We searched 13 films that contain antimony for one with a band gap of 0.838 eV, within 0.060 eV. Each candidate was calculated in turn with LDA in CP2K 2026.2. Earlier calculations give the mean nearest-neighbour distance of every candidate. These values are listed below.

```
candidate,crystal structure,film,mean nearest-neighbour distance (Å)
Ga2SbP(11-20),P3m1,4.1 Å,2.350
In2SbP(100),–,"12 Å, P at the surface",2.799
ScNi2Sb(110),Heusler,6.5 Å,2.569
SnSb2(111),–,"8 Å, Sb at the surface",3.271
GaInSb2(11-20),P3m1,8.9 Å,2.656
NaMgSb(001),P4/nmm,7.6 Å,3.042
Si15Sb2N18(0001),–,"7 Å, Sb at the surface",1.789
SbAs(0001),–,"7 Å, As at the surface",2.806
GaInSbP(11-20),P3m1,4.2 Å,2.413
NiCuSb2(11-20),P-3m1,14.2 Å,2.509
NiSb(10-10),NiAs type,13.6 Å,2.506
Al2InSbAs2(100),Imm2,8.4 Å,2.487
BiSbTe2S(010),Pm,10.5 Å,2.715
```

We guided the choice by a trend seen in earlier results for films that contain antimony. Those with a larger mean nearest-neighbour distance mostly show a smaller band gap. The first candidate is In2SbP(100). Its band gap is 0.000 eV. The value is too low. The next candidate, Ga2SbP(11-20), has a smaller mean nearest-neighbour distance of 2.350 Å and gives 1.464 eV. A straight line through the last two results puts the target at a mean nearest-neighbour distance of about 2.542 Å. Of the remaining candidates, ScNi2Sb(110) comes nearest (2.569 Å). It gives 0.000 eV. A straight line through the last two results points to a mean nearest-neighbour distance near 2.444 Å. The nearest candidate left is GaInSbP(11-20) (2.413 Å), and it gives 1.325 eV. A linear estimate places the target near a mean nearest-neighbour distance of 2.470 Å. The closest remaining candidate is Al2InSbAs2(100), with 2.487 Å, which gives 0.838 eV. This is the crystal that was sought.